Which shear strain between [11-20] and [0001] gives Si3Ge2 (R3m) a minimum direct gap of 0.860 eV, within 0.009 eV? Runs with WC in SIESTA 5.4.2 are used to find it. Before these calculations, all structures had been relaxed with PBE. Runs are available only at 0, +1.2, +2.4 and +3.6 %.

The search starts at 0 %. The result is 0.914 eV.

The starting setting was the most extreme one available. Its value exceeded the target. Settings on the far side do not exist, so the search moved the other way. With +2.4 %, the value is 0.835 eV.

A linear estimate from the last two runs puts the target near +1.6 %. The closest setting is +1.2 %, which gives 0.880 eV.

The result for +1.2 % lies on one side of 0.860 eV, and the result for +2.4 % lies on the other. No setting lies between +1.2 % and +2.4 %. Neither result is close enough. The nearer result belongs to +1.2 % and is 0.880 eV. A linear estimate for the target setting is about +1.7 %.